## Search over biaxial strain in the (111) plane for a set density in ScIn3 (Cu3Au type)

The question is at what biaxial strain in the (111) plane the density of ScIn3 (Cu3Au type) reaches 7.45 g/cm³, to within 0.01 g/cm³. It is answered by calculations with PBEsol in VASP 6.6.1. Only -1.5, -1, -0.5 and 0 % are on offer as run settings.

Starting at -0.5 %, the result is 7.36 g/cm³. -1.5 % was chosen next because stretching a crystal usually lowers its density and the last value was too low. It comes out at 7.45 g/cm³. Inside the tolerance, so no further runs are needed. Two runs in all.